## Pressure as a control on the band gap of SeBr (Aea2)

I now ask what pressure brings the band gap of SeBr (Aea2) to 0.83 eV, allowing a tolerance of 0.03 eV. To find out, I carried out a series of G0W0@PBE calculations in VASP. Before these calculations, I relaxed the structures with a different method, rev-vdW-DF2. Calculations are available only at the following settings: 0, 2, 4, 6 and 8 GPa.

I started the search at 0 GPa, where the value comes out as 1.60 eV. I began at one end of the range of settings, and the result there was too high. All remaining candidates lie on the opposite side, so the second run uses 2 GPa. It gives 1.32 eV.

A linear estimate from the last two results places the target near 5.5 GPa. I therefore ran at 6 GPa, the closest setting available, which gives 0.85 eV. With this result inside the tolerance, no further runs are needed. The search took three runs.